Task for BiSbO4 (P-4m2): tune the pressure until the density hits 9.26 g/cm³, within 0.05 g/cm³. All runs use PBEsol in the unnamed code. The only settings we can calculate are 0, 5, 10 and 15 GPa.

We begin with 0 GPa, which yields 8.57 g/cm³.

We know that pressure raises the density. With the value too low, the next setting is 10 GPa, and it returns 9.13 g/cm³.

Still short of the target after a step in the right direction. A run further on, at 15 GPa, gives 9.36 g/cm³.

Neither 10 GPa nor 15 GPa gives a result within the tolerance of the target value, although 9.26 g/cm³ lies between them and the two settings are neighbours. 15 GPa is closer, at 9.36 g/cm³. Drawing a straight line between the two results, the target falls at about 12.8 GPa.

Here are the runs from this entry, in the order they ran.

```
pressure (GPa)  density (g/cm³)
0                          8.57
10                         9.13
15                         9.36
```